The task is to find the pressure at which the volume per atom of YSi (rock salt) reaches 24.09 Å³, within 0.20 Å³. We answer this with r2SCAN calculations in the unnamed code. The settings we are able to run are -2, -1, 0, 0.9, 2.1, 4.5, 15, 22.5 and 30 GPa, and no others.

The first setting is 0 GPa, which gives 24.83 Å³.
A value that is too high has to be corrected, and because pressure lowers the volume per atom, the correction means going to 15 GPa. That run gives 21.07 Å³.
A straight line through the last two runs reaches the target at about 2.95 GPa. The nearest setting available is 2.1 GPa, which gives 24.11 Å³.
This is within the tolerance of the target, so the search stops here.

The table below lists every run described above, in the order in which it was made.

| pressure (GPa) | volume per atom (Å³) |
|---|---|
| 0 | 24.83 |
| 15 | 21.07 |
| 2.1 | 24.11 |